Which of 10 films that contain sodium has an ionisation energy of 6.72 eV, within 0.10 eV? Candidates are calculated one at a time with PBEsol in VASP.

Band gaps for each candidate, from earlier calculations:

| candidate | crystal structure | film | band gap (eV) |
|---|---|---|---|
| NaYbS2(11-20) | R-3m | 7.7 Å | 2.5 |
| Na2O(111) | antifluorite | 19.2 Å | 1.7 |
| Na2MgCl4(100) | Pbam | 17.2 Å | 4.0 |
| NaH(001) | rock salt | 12.0 Å | 3.3 |
| Na2CuF4(010) | P2_1/c | 4.6 Å | 1.2 |
| NaNbO3(10-11) | R-3 | 4.4 Å | 3.9 |
| NaLiV2O6(001) | C2/c | 10.7 Å | 3.1 |
| Na2BrCl(110) | P4/mmm | 5.8 Å | 4.7 |
| NaS(10-10) | P-62m | 11.0 Å | 0.2 |
| Na2PdC2(11-20) | P-3m1 | 4.5 Å | 1.2 |

Earlier results for films that contain sodium show that those with a larger band gap mostly have a higher ionisation energy. This guides the choice among the candidates.

For NaNbO3(10-11), the first candidate, the calculated ionisation energy is 6.52 eV.

Too low. Next is Na2MgCl4(100), which has a larger band gap (4.0 eV), giving 6.73 eV.

Close enough to 6.72 eV. This crystal is the one, found after two runs.